At which biaxial strain in the (001) plane does the volume per atom of Ba2TiPbO6 (Fm-3m) reach 13.73 Å³? We allow a tolerance of 0.04 Å³ and find the answer with PBEsol calculations in VASP 6.6.1. It helps to know from the start that runs are possible only at -3.6, -2.4, -1.2 and 0 % and at no setting in between.

To start, we run the calculation at -2.4 %. It gives 13.63 Å³.

Let us use what we know from physics. The current value is too low, and stretching a crystal usually gives it more volume. That points us toward -1.2 %, and the calculation gives 13.85 Å³.

The search ends without a matching setting. The target of 13.73 Å³ lies between the results for -2.4 % and -1.2 %, which are neighbouring settings, but neither result is within the tolerance. The closer of the two is -2.4 %, with 13.63 Å³. A straight line between the two results would reach the target at about -1.9 %.